Candidates are 12 crystals that contain zinc. Want minimum direct gap at 1.762 eV, within 0.070 eV. PBEsol in the unnamed code, one at a time. Known from earlier runs: the mean nearest-neighbour distance of each candidate. See the table.

\begin{tabular}{lr}
\hline
candidate & mean nearest-neighbour distance (Å) \\
\hline
ZnMoN2 (P6\_3/mmc) & 2.1204 \\
Zn4PbSe5 (R3m) & 2.4853 \\
MgZnS2 (Pmc2\_1) & 2.3517 \\
Mg2ZnGeO4 (P4mm) & 2.0796 \\
Mg5ZnO6 (Amm2) & 2.0104 \\
Zn2CdHgS4 (R3m) & 2.3877 \\
ZnTe (wurtzite) & 2.6255 \\
ZnCdTe2 (Pmn2\_1) & 2.6714 \\
Mg2Zn2HgSe5 (I-4m2) & 2.5075 \\
ZnCdGe2O6 (R3) & 1.9295 \\
ZnH4SeN2 (P2\_1) & 1.3391 \\
Nb2ZnCdO7 (Imma) & 2.0152 \\
\hline
\end{tabular}

For crystals that contain zinc, a larger mean nearest-neighbour distance mostly goes with a smaller minimum direct gap. That is from earlier results. We use it to pick the next candidate.

1. Run 1 is Mg2Zn2HgSe5. Its minimum direct gap comes out at 0.888 eV.
2. This is below the target, so a crystal with a smaller mean nearest-neighbour distance is next: Mg2ZnGeO4, with 2.0796 Å. It gives 1.739 eV.

This crystal is the one we wanted. Search done after two runs.